Tuning the maximum zone-centre phonon frequency without LO shift of LaC2 (I4/mmm) through the strain along [001] under uniaxial stress

To find the strain along [001] under uniaxial stress at which LaC2 (I4/mmm) attains a maximum zone-centre phonon frequency without LO shift of 1632 cm⁻¹, within 2 cm⁻¹, we performed a series of PBEsol calculations with VASP 6.6.1. Since runs are possible only at -0.8, 0, +0.8 and +1.6 %, the answer is restricted to these values.

The search started from 0 %, which gives a value of 1653 cm⁻¹.

Being too high, this result called for a second run to establish the direction of change. At +1.6 %, we obtain 1633 cm⁻¹.

This value lies within the tolerance, so the search was complete after two runs.